For NaMo6Se8 (R-3), the pressure is varied until the mean nearest-neighbour distance comes to 2.543 Å within 0.002 Å. Runs use VASP 6.6.1 with r2SCAN+rVV10. Each run must use one of the following settings: 0, 2, 4 and 8 GPa.

Run 1 at 0 GPa: 2.554 Å.
With the value too high, the search moves toward 4 GPa because pressure usually brings the atoms closer together. That run gives 2.532 Å.
The last two runs give a linear estimate of about 2.0 GPa, so the next run is at 2 GPa, the nearest available setting. It gives 2.542 Å.
This is within the tolerance, so the search ends.